**Picking one of the crystals that contain nitrogen by its band gap**

Which of 10 crystals that contain nitrogen has a band gap of 1.124 eV, within 0.080 eV? To find out, we calculate the band gap for one candidate after another with LDA in Quantum ESPRESSO. Before these calculations, all structures were relaxed with r2SCAN. Below, each candidate is shown with its mean atomic mass, known beforehand.

\begin{tabular}{lr}
\hline
candidate & mean atomic mass (u) \\
\hline
Sc5Al3N8 (P3m1) & 26.11 \\
Zr3Hf3C2N4 (Pm) & 74.10 \\
Ge3N4 (I-43d) & 39.13 \\
HfW2CN2 (P3m1) & 97.70 \\
Y5InN6 (P2/m) & 53.62 \\
Sc2Al3InN6 (P-3m1) & 30.81 \\
Zr3Hf2N5 (I4/mmm) & 70.07 \\
Ti3Ta2VN6 (Amm2) & 53.37 \\
Ca2BrN (R-3m) & 43.52 \\
Ga2PN (P3m1) & 46.11 \\
\hline
\end{tabular}

Earlier results for crystals that contain nitrogen show that those with a higher mean atomic mass mostly have a smaller band gap, and this guides which candidate to try next.

1. A first calculation for Ga2PN gives a band gap of 0.000 eV.
2. Below target. The next choice is Sc5Al3N8, with a lower mean atomic mass of 26.11 u. Its result is 1.298 eV.
3. A straight line through the last two results puts the target at a mean atomic mass of about 28.79 u. Of the remaining candidates, Sc2Al3InN6 comes nearest with 30.81 u, and it gives 1.086 eV.

With this result the search is complete, as this crystal is the one we set out to find.